To find the biaxial strain in the (0001) plane at which the minimum optical phonon frequency of Zr (hcp) comes to 51 cm⁻¹, give or take 1 cm⁻¹, I did a series of PBEsol runs in VASP. The only settings available for runs are -3.6, -2.4, -1.2 and 0 %.

Starting at 0 %, I get 68 cm⁻¹. The next run uses -1.2 % and gives 64 cm⁻¹. I chose it because the first run, made at the extreme setting, gave a result that was too high, so only settings on one side were left. Still short of the target in the same direction. At -2.4 % the result is 57 cm⁻¹. A straight line through the last two runs reaches the target at about -3.4 %. The nearest setting available is -3.6 %, which gives 51 cm⁻¹. That is within the tolerance, so the search ends here.